For HfReSe2S2 (P-6m2), we look for the biaxial strain in the (0001) plane at which the density of states near the Fermi level comes to 0.53 states/eV per atom, allowing 0.01 states/eV per atom either way. We use PBE in CP2K for each calculation. Before these calculations, the crystal structures had been relaxed with a different method, PBE+D3(BJ). The available settings are -2.4, -1.2, 0, +1.2 and +2.4 %, and runs can only be done at these values.

For a start, we try +1.2 %, which gives 0.41 states/eV per atom. This value is below the target. With only one run, we cannot yet tell which direction helps, so we try +2.4 % next and get 0.39 states/eV per atom. The last step went the wrong way, so the next run is at 0 %, on the other side. It gives 0.43 states/eV per atom. That was the right direction, but we are still short of the target. Going on to −1.2 % gives 0.46 states/eV per atom. Good direction, but not enough. We try −2.4 %, further on, which gives 0.53 states/eV per atom. This falls within the tolerance, so the search is finished.